Candidates from a set of 13 crystals that contain antimony are calculated one at a time with PBEsol in GPAW, until one shows a minimum direct gap of 0.34 eV within 0.07 eV.

The following table gives the mean atomic mass of each candidate, available before the search.

| candidate | structure | mean atomic mass (u) |
|---|---|---|
| SbF3 | Fm-3m | 44.7 |
| Ga5SbAs4 | Cm | 77.0 |
| Li3SbS4 | I-42m | 33.9 |
| Al2GaInSb4 | P-42m | 90.7 |
| Ca4SbPO | I4mm | 47.0 |
| BiSbSe3 | C2 | 113.5 |
| InSi2SbO8 | I-4m2 | 35.1 |
| BiSbTe3 | Pnma | 142.7 |
| Al3B3SbP2N3 | P31m | 28.3 |
| Al3Ga3Sb4As2 | Cm | 77.2 |
| InBSbP | P3m1 | 69.6 |
| Al4Sb2AsP | P3m1 | 57.2 |
| B3SbAs2 | P3m1 | 50.7 |

Earlier results for crystals that contain antimony show that those with a higher mean atomic mass mostly have a smaller minimum direct gap, and this trend guides the choice among the candidates.

1. We start with B3SbAs2, whose minimum direct gap comes out at 1.58 eV.
2. To bring the value down, we select Al2GaInSb4, whose mean atomic mass of 90.7 u is higher, and obtain 0.48 eV.
3. The value exceeds the target, and we choose BiSbSe3, whose mean atomic mass is higher at 113.5 u. It gives 0.61 eV.
4. The result for BiSbSe3 moves away from the target, against the rule of thumb, so mean atomic mass alone does not determine the outcome. We continue the search. Being above the target, this points to a crystal with a higher mean atomic mass, and BiSbTe3, at 142.7 u, yields 0.37 eV.

The result identifies this crystal as the one sought.